The aim here is to find the biaxial strain in the (0001) plane that gives Ti3Co3SiGe2 (P-62m) an in-plane stress of -1.33 GPa, within 0.20 GPa. I ran the calculations with PBEsol in VASP 6.6.1. Runs can be done at -1, -0.5, +0.5 and +1 % and at no other setting.

At +0.5 %, the first run gave 1.11 GPa. The current value is too high. More stretching needs more tensile stress, so I chose -1 % as the next setting. It gave -2.87 GPa. Following a straight line through the last two runs leads to about -0.42 %. The nearest available setting, -0.5 %, gave -1.35 GPa. Since this lies within the tolerance, no further runs were needed. The search took three runs in total.